# Tuning the density of BaSrHf2O6 (P4/mmm) through the share of Hf replaced by Zr

The aim of this part of the work was to locate the share of Hf replaced by Zr for which the density of BaSrHf2O6 (P4/mmm) equals 6.664 g/cm³ within a tolerance of 0.100 g/cm³. The calculations were carried out with MACE-MPA-0+D3(BJ) in MACE 0.3.16. Since runs are possible only at 0, 25, 50, 75 and 100 %, the answer is restricted to these values.

Starting at 0 %, we obtain 7.874 g/cm³. With the first run at the edge of the range giving too high a value, the search could continue in one direction only, and the run at 25 % then gave 7.297 g/cm³.

From a linear estimate through the previous two runs, the target should lie at about 52 %. The closest setting that can be used is 50 %, and it gives 6.732 g/cm³. This is close enough to the target of 6.664 g/cm³ to fall within the tolerance, which ended the search.

The runs described above are summarized in the following table in the sequence in which they were made.

```json
[
  {"share replaced (%)": 0, "density (g/cm³)": 7.874},
  {"share replaced (%)": 25, "density (g/cm³)": 7.297},
  {"share replaced (%)": 50, "density (g/cm³)": 6.732}
]
```